# Determination of the pressure at which TiWGe (P-62m) attains a given lattice parameter c

At what pressure does the lattice parameter c of TiWGe (P-62m) come to 3.26 Å? A result within 0.01 Å is accepted, and each run is made with r2SCAN in VASP. It is assumed that runs are possible at 0, 3, 6 and 12 GPa and at no other settings.

A starting value of 3.22 Å is obtained at 12 GPa. The next setting is fixed by the observation that pressure usually shortens the lattice parameters. As the present value is too low, the run is made at 3 GPa. It gives 3.28 Å. A straight-line estimate from the last two runs gives approximately 6.0 GPa. The nearest possible setting, 6 GPa, is taken, and a value of 3.26 Å results. This is within the tolerance, and the search is ended.